In this part I wanted to find out at which pressure the volume per atom of ZnHgS2 (P3m1) reaches 21.352 Å³, within 0.050 Å³. To answer this I ran calculations with PBEsol in the unnamed code. I could only run the calculations at 0, 1, 2 and 3 GPa.

For a starting point I chose 3 GPa. This gave 21.224 Å³. Because pressure lowers the volume per atom, and my value was too low, I tried 1 GPa next and obtained 21.797 Å³. The target lay between the results at 1 GPa and 3 GPa, so I tried 2 GPa, which lies between them. It gave 21.499 Å³. My search ended without a suitable setting. The target of 21.352 Å³ falls between the results of 2 GPa and 3 GPa, and since these are neighbours, there is nothing in between to try. The closest result is 21.224 Å³, for 3 GPa. Interpolating linearly, I would expect the target at about 2.5 GPa.